## Tuning the volume per atom of TiRu (CsCl type) by biaxial strain in the (001) plane

Question: at which biaxial strain in the (001) plane does the volume per atom of TiRu (CsCl type) reach 13.97 Å³, within 0.02 Å³? The answer is obtained from r2SCAN calculations in VASP. Calculations are available only at -2.4, -1.6, -0.8 and 0 %.

An initial calculation at 0 % gives 14.46 Å³.

The result is too high. The next setting, -0.8 %, was taken on the side indicated by the fact that stretching a crystal usually gives it more volume. It gave 14.29 Å³.

The straight line through the previous two results meets the target at roughly -2.31 %, so the next run is at -2.4 %, the closest setting available. It gives 13.97 Å³.

This satisfies the tolerance for the target value 13.97 Å³, and the search ends after three runs.